Which strain along [001] under uniaxial stress brings LaLuO3 (Pnma) to the set density

Goal: find the strain along [001] under uniaxial stress at which the density of LaLuO3 (Pnma) reaches 8.32 g/cm³, within 0.01 g/cm³. Calculations with PBEsol in VASP 6.6.1 answer this. Possible settings: 0, +1, +2 and +3 % only.

Starting at 0 %: 8.37 g/cm³. Next run: +1 %, chosen because the value is too high and stretching a crystal usually lowers its density. It gives 8.32 g/cm³. Target reached within the tolerance after two runs, so no further runs are needed.